The aim is to find which of 11 crystals of space group Immm has a formation energy of -1.3921 eV/atom, within 0.0800 eV/atom. The formation energy is calculated for one candidate at a time with PBE in SIESTA. For every candidate, the mean atomic mass is known beforehand, as shown below.

| candidate | mean atomic mass (u) |
|---|---|
| HfTi4N5 | 44.0 |
| K2MgO2 | 26.9 |
| Pt2Os | 193.5 |
| LuAl6Cu6 | 55.2 |
| Hf2MoN3 | 82.5 |
| Pt2Rh | 164.4 |
| MgZn2O3 | 33.8 |
| GeSn3O8 | 46.4 |
| Cs2TiAsP | 83.9 |
| CoNi4Si10 | 38.3 |
| Sr2CuO3 | 47.8 |

Earlier results for crystals of space group Immm show that those with a higher mean atomic mass mostly have a higher formation energy. This was used to guide the choice of the next candidate.

Starting with HfTi4N5, the calculated formation energy is -1.9329 eV/atom. Too low, so a crystal with a higher mean atomic mass is tried: Cs2TiAsP, at 83.9 u, which gives -0.3156 eV/atom. From a straight line through the last two results, the target should lie at a mean atomic mass of about 57.3 u. LuAl6Cu6, at 55.2 u, is the nearest of those left and gives -0.3360 eV/atom. This is too high, so a crystal with a lower mean atomic mass is next: GeSn3O8, whose mean atomic mass is 46.4 u. It gives -1.4672 eV/atom. This is within the tolerance, and the search ended after four runs with this crystal.